Which of 12 crystals of space group R3m that contain phosphorus has a band gap of 1.17 eV, within 0.08 eV? The band gap is determined for one candidate at a time with VASP using HSE06. The geometries entering these calculations stem from an earlier relaxation with PBEsol.

The mean atomic mass of every candidate is already known and is listed in the following table.

```
candidate,mean atomic mass (u)
AuBiPI,140.96
GaIn3P4,67.26
B2SbP,43.59
CdSnBiP,117.77
In4AsP3,78.39
Al4AsP3,34.47
AlIn3Sb2P2,84.61
Al8Sb4As3P,59.91
Al5As2P3,37.77
GaB3Sb3P,62.30
Ga3PO7,32.01
ScInPN,51.19
```

For crystals of space group R3m that contain phosphorus, earlier results show that the mean atomic mass and the band gap mostly move in opposite directions, with a higher mean atomic mass usually coinciding with a smaller band gap, and the search made use of this.

The first calculation, for CdSnBiP, returns 0.25 eV.

Since the target is undershot, the next candidate is AlIn3Sb2P2, whose mean atomic mass is lower at 84.61 u, and it returns 0.00 eV.

The result for AlIn3Sb2P2 has moved away from the target, contrary to the rule of thumb, so the mean atomic mass is evidently not all that matters. Because the last value is too low, Al8Sb4As3P is chosen next for its lower mean atomic mass of 59.91 u, yielding 1.17 eV.

The crystal thus satisfies the requirement, and the search concluded after three runs.